Searching crystals that contain indium for a target phonon-limited hole mobility at 300 K

Task: find which of 11 crystals that contain indium has a phonon-limited hole mobility at 300 K of 280.2 cm²/(V s) within 10.0 cm²/(V s), calculating the phonon-limited hole mobility at 300 K with r2SCAN in VASP for one candidate at a time. The mobility also draws on other calculations: HSE06 bands from VASP, and GGA electron–phonon couplings from Quantum ESPRESSO. Effective hole mass for each candidate, from earlier calculations:

| candidate | hole mass (mₑ) |
|---|---|
| GaInAsP (Pmm2) | 0.131 |
| Sc3InN4 (Cmmm) | 0.439 |
| Al2InAs3 (P3m1) | 0.217 |
| YSc2InN4 (P2/m) | 0.437 |
| AlGaInP3 (P3m1) | 0.285 |
| Y2AlInN4 (P3m1) | 0.480 |
| Al2InAsP2 (P3m1) | 0.292 |
| NbInPt (half-Heusler) | 0.216 |
| InAlN2 (Pmc2_1) | 0.595 |
| AlIn2AsP2 (I-4m2) | 0.208 |
| In2BP3 (I-4m2) | 0.194 |

In earlier results for crystals that contain indium, effective hole masses and phonon-limited hole mobilities at 300 K mostly move in opposite directions, a larger effective hole mass going with a lower phonon-limited hole mobility at 300 K. This guides the choice.

For Y2AlInN4, tried first, the phonon-limited hole mobility at 300 K comes out at 17.7 cm²/(V s). Below the target, so a smaller effective hole mass is needed: Al2InAsP2, at 0.292 mₑ, gives 185.4 cm²/(V s). By a straight line through the last two results, the target lies at an effective hole mass of about 0.186 mₑ, so In2BP3 (0.194 mₑ) is next: 275.8 cm²/(V s). So this crystal is the one sought.